## MgGa2SiO6 (P-6m2): the pressure required for a specified density

The question addressed here was at which pressure the density of MgGa2SiO6 (P-6m2) would equal 4.86 g/cm³ to within 0.01 g/cm³. It was answered with PBEsol calculations in VASP. The grid of settings comprised 0, 1.5, 3 and 4.5 GPa only.

Starting at 0 GPa, we obtained 4.76 g/cm³. The result was too low. It is known that pressure raises the density. The search therefore moved to 1.5 GPa, and this run gave 4.81 g/cm³.

According to a linear estimate based on the last two runs, the target lay at about 3.0 GPa. The next run was therefore made at 3 GPa, giving 4.85 g/cm³. The value was within the tolerance, and the search was complete after three runs.